I want to know at which strain along [110] under uniaxial stress the minimum direct gap of AlP (zinc blende) comes to 2.94 eV, within 0.01 eV. To find out, I run LDA calculations in CP2K. I can only run the calculation at the following settings: -4.5, -3, -1.5 and 0 %.

I begin at 0 %, which gives 3.23 eV. At the extreme setting I started from, the result was too high. With just one direction left open, −3 % is next, and it gives 3.09 eV.

Going in the same direction, I try −4.5 % next, since the last step did not go far enough. It gives 2.94 eV. This result lies within the tolerance of the target value, so no further run is needed.